The goal is to find, among 13 crystals of space group P4/mmm, one with a maximum zone-centre phonon frequency without LO shift of 646 cm⁻¹ ± 20 cm⁻¹. Each candidate is calculated with SevenNet-0 in SevenNet 0.13.0.

The table below lists the known mean atomic mass for every candidate.

```
candidate   mean atomic mass (u)
AlAuPd6                   107.81
CaCd2PbO4                  67.01
CoNiSi4                    38.33
KLaHf2O6                   63.10
Ga2FePt                    97.59
Sr3HfSn2O9                 54.85
Sc2InBiN4                  58.72
LuAlIn2O6                  52.76
K6IBrO2                    47.34
Sr2HgPdO4                  68.28
Sr3HfTi2O9                 45.41
TaNbCo6                    78.43
CdCo2Si                    64.59
```

Previous results for crystals of space group P4/mmm show mean atomic mass and maximum zone-centre phonon frequency without LO shift moving in opposite directions in most cases, with a higher mean atomic mass usually paired with a lower maximum zone-centre phonon frequency without LO shift. This guides the selection. For Sr3HfSn2O9, the first candidate, the calculated maximum zone-centre phonon frequency without LO shift is 746 cm⁻¹. The result is above the target. We move to a higher mean atomic mass and try KLaHf2O6 (63.10 u), which gives 750 cm⁻¹. Contrary to the rule of thumb, KLaHf2O6 moved the result away from the target. The mean atomic mass alone does not decide. Since the value is too high, we choose Sr2HgPdO4, whose mean atomic mass is higher at 68.28 u. The result is 645 cm⁻¹. This is within tolerance: Sr2HgPdO4 gives 645 cm⁻¹ for a target of 646 cm⁻¹, after three runs.